Among 10 single layers, we look for one whose maximum atomic spin moment lies within 0.100 μB of 0.906 μB. The calculations use SIESTA 5.4.2 at the RPBE level, one candidate at a time.

Each candidate's mean nearest-neighbour distance has already been calculated. The values are summarised in the table below.

| candidate | mean nearest-neighbour distance (Å) |
|---|---|
| CoCl2 | 2.4780 |
| CrI3 | 2.7895 |
| HfVO4 | 1.9955 |
| CrReO6 | 1.7716 |
| CrRe2MoO12 | 1.7898 |
| TiVO4 | 1.9675 |
| CrBr3 | 2.5544 |
| TiTaS4 | 2.4817 |
| VW2Se2S4 | 2.4425 |
| CrCl3 | 2.3872 |

In earlier results for single layers, crystals whose mean nearest-neighbour distance is larger mostly have a maximum atomic spin moment that is larger as well. This trend steers the search.

First, CrBr3 is calculated, giving 3.177 μB. As the value exceeds the target, a crystal with a smaller mean nearest-neighbour distance is chosen next. This is TiVO4, at 1.9675 Å, and the result is 0.971 μB. This is the crystal the search was looking for, so it ends here.